The question was which of 9 crystals that contain titanium had a maximum zone-centre phonon frequency without LO shift of 213.79 cm⁻¹, within 20.00 cm⁻¹. We calculated the maximum zone-centre phonon frequency without LO shift one candidate at a time, with SevenNet-l3i5 in SevenNet.

Earlier work had computed the volume per atom for all candidates. The values follow.

| candidate | structure | volume per atom (Å³) |
|---|---|---|
| TiAl2Bi3O9 | P4/mmm | 11.36 |
| TiGaCu6 | P4/mmm | 12.83 |
| BaTiGaIr | F-43m | 19.00 |
| Ti2Pb2O5 | P4/mmm | 14.48 |
| Zr2TiSiO8 | Cmmm | 11.28 |
| Mg2ZrTiO6 | P4/mmm | 12.70 |
| YTiO3 | R-3c | 11.77 |
| TiNiSi2 | P4/mmm | 12.87 |
| TiBiO3 | R-3c | 12.36 |

Among crystals that contain titanium, a larger volume per atom had mostly gone with a lower maximum zone-centre phonon frequency without LO shift in earlier results. We used this to choose.

The first candidate was YTiO3. Its maximum zone-centre phonon frequency without LO shift came out as 517.16 cm⁻¹. The result was above the target. We chose TiNiSi2, whose volume per atom was larger at 12.87 Å³. It gave 342.83 cm⁻¹. A straight line through the last two results put the target at a volume per atom of about 13.68 Å³. Of the crystals left, Ti2Pb2O5 came nearest, with 14.48 Å³. It gave 627.57 cm⁻¹. The value for Ti2Pb2O5 went the wrong way. Volume per atom did not explain everything. We kept searching. Because the last result is too high, we move to BaTiGaIr, whose volume per atom of 19.00 Å³ is larger. The calculation yields 214.24 cm⁻¹. This crystal met the target of 213.79 cm⁻¹. The search ended.